Search over biaxial strain in its plane for a target mean nearest-neighbour distance in ZrTiSn2S8 (single layer)

Calculations with PET-OMat-S in UPET 0.3.1 were run to find the biaxial strain in its plane that brings the mean nearest-neighbour distance of ZrTiSn2S8 (single layer) to 2.4904 Å, within 0.0005 Å. Calculations can only be run at 0, +0.75, +1.5 and +3 %.

The first run, at +3 %, gives 2.5006 Å. It is known that stretching a crystal usually moves its atoms apart. As the current value is too high, the next setting is +0.75 %, and it gives 2.4933 Å. From a linear estimate through the last two runs, the target lies at about -0.14 %. The closest setting, 0 %, gives 2.4905 Å. That is close enough to 2.4904 Å, so the search stops after three runs.